Goal: among 14 crystals of space group I-4, find one with an effective hole mass of 0.49 mₑ, within 0.04 mₑ. Effective hole mass is calculated one candidate at a time with LDA in GPAW. The crystal structures used here had been relaxed with PBEsol.

For each candidate, band gap is already known from earlier calculations:

```json
[
  {"candidate": "LiSiBSe4", "band gap (eV)": 2.7},
  {"candidate": "MgAg2SiS4", "band gap (eV)": 1.6},
  {"candidate": "Li2AlGaTe4", "band gap (eV)": 1.7},
  {"candidate": "GaCuI4", "band gap (eV)": 1.6},
  {"candidate": "Ga4InN5", "band gap (eV)": 1.3},
  {"candidate": "Ga4InP5", "band gap (eV)": 1.4},
  {"candidate": "LiSiBS4", "band gap (eV)": 3.3},
  {"candidate": "Ca2TiGeN4", "band gap (eV)": 2.7},
  {"candidate": "MgAg2SiTe4", "band gap (eV)": 0.7},
  {"candidate": "AlInCu2Te4", "band gap (eV)": 0.4},
  {"candidate": "ZnBeGaCuS4", "band gap (eV)": 1.9},
  {"candidate": "SiGeS4", "band gap (eV)": 2.2},
  {"candidate": "AlGaAg2Se4", "band gap (eV)": 0.5},
  {"candidate": "Ga2HgSe4", "band gap (eV)": 0.9}
]
```

Earlier results for crystals of space group I-4 show that a larger band gap mostly comes with a larger effective hole mass. This guides the choice of candidate. Starting point Ga2HgSe4, result 0.20 mₑ. This lies below the target. A crystal with a larger band gap is tried next: Ga4InP5, at 1.4 eV. The result is 0.19 mₑ. Ga4InP5 moves away from the target despite its band gap. The rule of thumb is only rough. Result too low. Next candidate Li2AlGaTe4, band gap 1.7 eV, larger than before. Result 0.37 mₑ. A straight line through the last two results puts the target at a band gap of about 1.9 eV. Closest remaining: ZnBeGaCuS4 (1.9 eV), giving 0.51 mₑ. 0.51 mₑ for ZnBeGaCuS4 is within tolerance. Four runs in all.